Finding the share of Sn replaced by Hf that gives SiGeSn2O8 (Immm) a chosen lattice parameter a

For SiGeSn2O8 (Immm), we look for the share of Sn replaced by Hf that gives a lattice parameter a of 6.0853 Å (within 0.0030 Å). Calculations with PBE in CP2K will tell us. The available settings are 0, 25, 50, 75 and 100 %. No values in between can be computed here.

We start at 0 %. The result is 6.1316 Å. We started at the extreme setting. The value was too high. So we can only move in one direction, and 50 % comes next. It gives 6.0845 Å. That meets the tolerance. No further runs are needed.